# Selecting a crystal by shear modulus from among crystals that contain tin

Which of the 13 crystals that contain tin has a shear modulus of 101 GPa, to within 3 GPa? The shear modulus is calculated for one candidate at a time with r2SCAN+rVV10 in VASP 6.6.1. Values of mean nearest-neighbour distance from earlier calculations are available for all candidates:

| candidate | mean nearest-neighbour distance (Å) |
|---|---|
| SnPbO2 (P4/nmm) | 2.26 |
| HfSnSe2S2 (P2/m) | 2.60 |
| PtSnS4 (P3m1) | 2.48 |
| Si7Sn (I-42m) | 2.38 |
| Mg2Sn (antifluorite) | 2.92 |
| Zr3SnO8 (R-3) | 2.08 |
| SnS2 (Fd-3m) | 2.57 |
| TiSnSe4 (P3m1) | 2.63 |
| SnO2 (Pa-3) | 2.08 |
| SnPbBr4 (R-3m) | 3.01 |
| GeSnTeSe (Pm) | 2.70 |
| SnO2 (fluorite) | 2.19 |
| WSnSe2S2 (P3m1) | 2.53 |

The choice of candidate is guided by earlier results for crystals that contain tin: in these, the mean nearest-neighbour distance and shear modulus mostly move in opposite directions, so a larger mean nearest-neighbour distance points to a lower shear modulus. The calculation for SnPbO2, the first candidate, yields a shear modulus of 21 GPa. Since the value is too low, Zr3SnO8 is tried next because of its smaller mean nearest-neighbour distance of 2.08 Å. Its result is 103 GPa. This is the crystal the search was looking for, so it ends here.